Adjusting the pressure to set the mean nearest-neighbour distance of ZrIn2S2N2 (P-6m2)

The aim was to find the pressure that brings the mean nearest-neighbour distance of ZrIn2S2N2 (P-6m2) to 2.3998 Å, within a tolerance of 0.0030 Å, on the basis of PBE calculations carried out in GPAW 26.7.0. Runs can be carried out only at 0, 2, 4 and 8 GPa, with no intermediate settings.

A first calculation at 0 GPa gives a value of 2.4216 Å. So far the value is too high. It is known that pressure usually brings the atoms closer together, and the search therefore continues with 4 GPa, for which we obtain 2.3952 Å. The target thus lies between the results at 0 GPa and 4 GPa, so the next run was made at 2 GPa, between the two, giving 2.4079 Å. Between the neighbouring settings 2 GPa and 4 GPa, the result passes through the target of 2.3998 Å, yet neither of them lies within the tolerance. The setting 4 GPa comes closest, giving 2.3952 Å, and a straight line between the two results reaches the target at about 3.3 GPa.